The search looks among 12 point defects in crystals that contain sulfur for one with a change in volume per atom of -2.16 %, to within 0.30 %. Candidates are calculated one after the other with PBEsol in the unnamed code.

Earlier calculations give the distance to the site's neighbours of each candidate, as listed below.

| candidate | crystal structure | defect | mean distance to neighbours (Å) |
|---|---|---|---|
| Ti3SeS2 | Cm | Zr-doped, cell of 36 atoms | 2.56 |
| CuInS2 | I-42d | Li-doped, cell of 32 atoms | 2.38 |
| Cd3SeS2 | P-3m1 | 25% Bi | 3.13 |
| CdCu2GeS4 | Pmn2_1 | Ag-doped, cell of 32 atoms | 2.49 |
| Mg2Zn3S5 | R3m | Se-doped, cell of 30 atoms | 2.47 |
| MgZn4Se4S | R3m | Li-doped, cell of 30 atoms | 2.48 |
| Zn3Cd2SeS4 | R3m | 25% As | 2.58 |
| Zn6Se5S | P3m1 | N-doped, cell of 48 atoms | 1.98 |
| CdCuAgSiS4 | I-4 | Sb-doped, cell of 32 atoms | 2.62 |
| ZrP2S6 | P4_2/m | Pb-doped, cell of 36 atoms | 2.60 |
| NbCu3S4 | P-43m | Ta-doped, cell of 32 atoms | 2.30 |
| Rh3Pb2S2 | R-3m | Sb-doped, cell of 28 atoms | 2.70 |

In earlier results for point defects in crystals that contain sulfur, distance to the site's neighbours and change in volume per atom have mostly risen together, a larger distance to the site's neighbours going with a larger change in volume per atom. This helps decide which candidate to try. The search starts with Li-doped CuInS2, whose change in volume per atom comes out as 0.74 %. To bring the value down, a crystal with a smaller distance to the site's neighbours is chosen: N-doped Zn6Se5S, at 1.98 Å. It gives -2.02 %. That matches the target of -2.16 %, and the search stops with this crystal.